For Sb2S3 (Pnma), the biaxial strain in the (001) plane is sought at which the volume per atom equals 24.2 Å³ to within 0.1 Å³. The calculations use PET-OMat-S+D3(BJ) in UPET 0.3.1. The runs are restricted to the settings 0, +1.5, +3 and +4.5 %. Intermediate values cannot be computed.

Starting at 0 %, the result is 23.4 Å³. As stretching a crystal usually gives it more volume, and the present result is too low, the setting +3 % lies on the appropriate side. Its run gives 24.3 Å³. This value meets the tolerance, and no further runs are needed.